**Finding the biaxial strain in its plane that gives ZrHfSe4 (single layer) a chosen film height**

The aim is to find the biaxial strain in its plane that brings the film height of ZrHfSe4 (single layer) to 3.124 Å within 0.006 Å. We calculate this with PBEsol in GPAW 26.7.0. We compute this quantity only at 0, +0.8, +1.6 and +2.4 %.

The search begins at 0 %, which yields 3.165 Å. The search starts at one end of the range, where the value turns out too high. The remaining settings all lie on one side, and the run with +0.8 % returns 3.137 Å. Moving further, to +2.4 %, gives 3.081 Å, as the previous step went the right way but stopped short of the target. The runs at +0.8 % and +2.4 % enclose the target. A run at +1.6 %, in between, gives 3.109 Å. Between +0.8 % and +1.6 %, two adjacent settings, the result passes through the target of 3.124 Å without either run landing within the tolerance. The better of the two is +0.8 %, at 3.137 Å. A linear estimate puts the crossing at roughly +1.17 %.